# Thickness of a film with (11-20) faces as a route to a target minimum direct gap in HgCdTe2 (P3m1)

At which thickness of a film with (11-20) faces does the minimum direct gap of HgCdTe2 (P3m1) reach 2.206 eV, within 0.050 eV? Calculations with r2SCAN in VASP answer this. Runs could be performed at 4.6, 6.9, 9.2 and 11.5 Å and at no other settings.

A first calculation at 11.5 Å gives 1.232 eV. With the first run placed at the extreme end of the range and its result too low, the search could only move in one direction. 6.9 Å was therefore tried next, giving 1.721 eV. Although the last step moved in the right direction, it fell short, and a run further on at 4.6 Å gives 2.216 eV. The result falls within the tolerance, which concluded the search.